**CdS (zinc blende): finding the strain along [111] under uniaxial stress that gives the wanted uniaxial stress**

Which strain along [111] under uniaxial stress brings the uniaxial stress of CdS (zinc blende) to −0.511 GPa, give or take 0.100 GPa? The calculations below, done with r2SCAN in VASP 6.6.1, settle it. Keep in mind that calculations could only be done for -1.5, -0.75, +0.75 and +1.5 %.

First try: +0.75 %, which gives 0.516 GPa.
Here the physics helps: more stretching needs more tensile stress. With the current value too high, the search moves to −1.5 %, giving −0.990 GPa.
A straight line through the last two runs reaches the target at about −0.78 %. The nearest available setting is −0.75 %, which gives −0.500 GPa.
That is within tolerance of the target, so the search stops here.

Below is each run mentioned above, listed in the order it was made.

| strain (%) | uniaxial stress (GPa) |
|---|---|
| 0.75 | 0.516 |
| −1.5 | −0.990 |
| −0.75 | −0.500 |